The aim is to locate the strain along [0001] under uniaxial stress for which the transverse strain of InAu2SnSb2 (R3m) comes to 3.1 % within 0.1 %, using PET-OMAD-S in UPET. Only -1.5, -0.75, +0.75 and +1.5 % are available as settings for the runs.

The first run, at -0.75 %, gives 2.8 %. Because a crystal that is stretched in one direction usually shrinks across it, a result that is too low points toward -1.5 %. Running that setting gives 3.1 %. This is close enough to the target of 3.1 %, and the search ends after two runs.